The question is at which biaxial strain in the (110) plane the volume per atom of HfCoSi (half-Heusler) reaches 15.36 Å³, within 0.02 Å³. Calculations with PBEsol in VASP 6.6.1 answer it. The set of accessible settings is limited to -2.25, -1.5, -0.75 and 0 %.

The search starts at 0 %. The result is 15.58 Å³.

The current value is too high. It is known that stretching a crystal usually gives it more volume. The next setting is chosen on that basis. The run uses -1.5 %. It gives 15.37 Å³. This lies within the tolerance. The search ends after two runs.